A search of crystals of space group Fm-3m for a prescribed maximum zone-centre phonon frequency without LO shift

The question considered here is which of 12 crystals of space group Fm-3m has a maximum zone-centre phonon frequency without LO shift of 486.41 cm⁻¹, within 10.00 cm⁻¹. The maximum zone-centre phonon frequency without LO shift is calculated for one candidate at a time with SevenNet-l3i5 in SevenNet. Previous calculations have established the mean nearest-neighbour distance of all candidates. The values are collected in the table that follows.

| candidate | mean nearest-neighbour distance (Å) |
|---|---|
| TaAuPb2O6 | 2.19 |
| Ba2TiSnO6 | 2.20 |
| Ba2HfPbO6 | 2.28 |
| Sr2CdReO6 | 2.16 |
| Tl3IrF6 | 2.35 |
| YNbPb2O6 | 2.23 |
| Mn3Si | 2.44 |
| Ba2ZrRuO6 | 2.22 |
| Ba2TiNbO6 | 2.21 |
| LaNbPb2O6 | 2.26 |
| Ba2ZrHfO6 | 2.28 |
| K2TaSbO6 | 2.17 |

The choice follows a trend seen in earlier results for crystals of space group Fm-3m, in which a larger mean nearest-neighbour distance mostly goes with a lower maximum zone-centre phonon frequency without LO shift. The first candidate is Ba2HfPbO6, for which the maximum zone-centre phonon frequency without LO shift comes out as 722.84 cm⁻¹. Since the value is too high, Mn3Si is calculated next, its mean nearest-neighbour distance (2.44 Å) being larger. The result is 337.78 cm⁻¹. On a linear estimate from the two most recent results, the target corresponds to a mean nearest-neighbour distance near 2.38 Å. The closest remaining candidate is Tl3IrF6, at 2.35 Å. Its result is 493.17 cm⁻¹. The search thus ends with this crystal, whose value matches the target of 486.41 cm⁻¹ within the tolerance.